Which biaxial strain in the (001) plane gives ScGa2InO6 (Cm) a mean nearest-neighbour distance of 1.9286 Å, allowing 0.0004 Å? The answer comes from calculations with PBEsol, run in VASP 6.6.1. Runs can only be done at 0, +1, +2 and +3 %. Nothing in between is available.

We start at 0 % and obtain 1.9269 Å. We know that stretching a crystal usually moves its atoms apart. With the value so far too low, the next setting to try is +1 %. It gives 1.9286 Å. This lies within the tolerance, and the search ends.